For Lu2TlAg (Heusler), the pressure that brings the minimum optical phonon frequency to 79.1 cm⁻¹ within 0.4 cm⁻¹ was sought through calculations with PET-MAD-S 1.6 in UPET 0.3.1. The settings available for the runs are limited to 0, 1.5, 3, 4.5 and 6 GPa.

At 0 GPa, the first calculation yielded 73.4 cm⁻¹.

With the first run placed at the end of the range and its value found to be too low, the settings on one side were excluded. The calculation at 1.5 GPa followed and gave 76.4 cm⁻¹.

A straight line through the last two runs reaches the target at about 2.8 GPa. The nearest available setting, 3 GPa, gave 78.9 cm⁻¹.

This meets the target of 79.1 cm⁻¹: at 3 GPa, 78.9 cm⁻¹ is obtained. The search required three runs.